Setting the density of FeCoB2 (Amm2) through the choice of biaxial strain in the (100) plane

For FeCoB2 (Amm2), the biaxial strain in the (100) plane giving a density of 7.21 g/cm³ within 0.01 g/cm³ is located with PET-OMat-S calculations in UPET. Calculations are available only at 0, +1, +2 and +3 %.

At +2 %, the first run yields 7.07 g/cm³. The result is too low. It is known that stretching a crystal usually lowers its density, which points to +1 %. The run at +1 % gives 7.14 g/cm³. From a straight line through the last two results, the target lies at about 0.0 %. We run at 0 %, the nearest setting available, and obtain 7.21 g/cm³. This meets the target within tolerance, which ends the search.